The task was to identify which of 12 crystals that contain niobium has a formation energy of -3.172 eV/atom within 0.100 eV/atom. The formation energy was computed successively for individual candidates with vdW-DF-C09 in SIESTA.

Earlier calculations provide the mean nearest-neighbour distance for all candidates, as summarised below.

| candidate | structure | mean nearest-neighbour distance (Å) |
|---|---|---|
| TaNb2SbO10 | Pm | 1.9055 |
| Nb3AlCuMo3 | Pmm2 | 2.5626 |
| Na2TaNbO6 | R3 | 2.0199 |
| KLaNb2O6 | I-42m | 2.1470 |
| NbMoS4 | C2/m | 2.4259 |
| Ta3NbN4O4 | Cm | 1.9415 |
| NbW2 | Fmmm | 2.7326 |
| Ca2NbPbO6 | P4/mmm | 2.1951 |
| ScNbP2Cl2 | Pm | 2.4968 |
| TaNbW2S8 | P-6m2 | 2.4405 |
| Ca3NbVO8 | Cm | 1.8973 |
| ZrNb7N8 | Pmmm | 2.1940 |

Among crystals that contain niobium, a larger mean nearest-neighbour distance has mostly been found together with a higher formation energy in earlier results, and the selection of candidates was guided accordingly.

We began with TaNb2SbO10, for which the formation energy is -2.438 eV/atom. To lower the result, we selected a crystal with a smaller mean nearest-neighbour distance: Ca3NbVO8, at 1.8973 Å. Its calculation yields -3.118 eV/atom. This agrees with the target of -3.172 eV/atom within the tolerance, so this crystal is the one sought, identified after two runs.